Sought: the thickness of a film with (10-11) faces at which ZnGeO3 (R-3) has a surface energy of 1.140 J/m², within 0.004 J/m². Calculated with SevenNet-l3i5 in SevenNet. Runs are possible only at the following settings: 4.1, 8.2, 12.4 and 16.5 Å.

The first run, at 8.2 Å, gives 1.132 J/m². Too low, with no direction known from one run. A second run at 4.1 Å yields 0.639 J/m². The last step went the wrong way. On the other side, 16.5 Å gives 1.157 J/m². Between 8.2 Å and 16.5 Å the target is crossed. The run at 12.4 Å gives 1.141 J/m². This meets the target within the tolerance. The search ends after four runs.